**Target longitudinal speed of sound: a search among crystals that contain gold**

Search over 11 crystals that contain gold. Target longitudinal speed of sound: 3.88 km/s within 0.04 km/s. Each candidate is a separate PET-MAD-S 1.6 calculation in UPET 0.3.1. Each candidate's mean atomic mass is known in advance:

```
candidate             mean atomic mass (u)
InAuPtSn (P3m1)                      156.4
Mg4Ag3Au (Im-3m)                      77.2
LuAu (CsCl type)                     186.0
CuAuSnSb (P3m1)                      125.2
CuAu3Si4 (P2/m)                       95.8
InCuAu (Imma)                        125.1
CdAu4 (R-3m)                         180.1
CuAuGe2 (P-3m1)                      101.4
InAu2Pd (P4/mmm)                     153.8
AgAuPd6Sn4 (P-3m1)                   118.2
Ga2Au (antifluorite)                 112.1
```

Earlier results for crystals that contain gold show a trend. Those with a higher mean atomic mass mostly have a lower longitudinal speed of sound. This guides the choice of the next candidate. LuAu is calculated first. It gives 3.06 km/s. The result is below the target. AgAuPd6Sn4 has a lower mean atomic mass (118.2 u) and is tried next. It gives 3.62 km/s. By a straight line through the last two points, the target lies at a mean atomic mass of about 86.7 u. The next pick is CuAu3Si4 (95.8 u), which gives 4.11 km/s. A straight line through the last two results puts the target at a mean atomic mass of about 106.3 u. CuAuGe2 comes nearest among those left, at 101.4 u. It gives 3.86 km/s. This is the crystal that was looked for. The search ends here.